Finding the pressure at which In (I4/mmm) reaches a target mean nearest-neighbour distance

Calculations with PET-OMat-S in UPET are used to find the pressure at which the mean nearest-neighbour distance of In (I4/mmm) equals 3.256 Å to within 0.010 Å. Within this work, runs are possible at 0, 2, 4 and 8 GPa and at no other settings.

At 0 GPa, the first run yields 3.344 Å. It is known that pressure usually brings the atoms closer together. With the present value too high, the next run therefore uses 2 GPa, which yields 3.296 Å. According to a linear estimate from the last two runs, the target lies near 3.7 GPa. The closest available setting, 4 GPa, gives 3.255 Å. With this value inside the tolerance, the search is complete after three runs.

In the table below, the runs described above appear in the order in which they were carried out.

```json
[
  {"pressure (GPa)": 0, "mean nearest-neighbour distance (Å)": 3.344},
  {"pressure (GPa)": 2, "mean nearest-neighbour distance (Å)": 3.296},
  {"pressure (GPa)": 4, "mean nearest-neighbour distance (Å)": 3.255}
]
```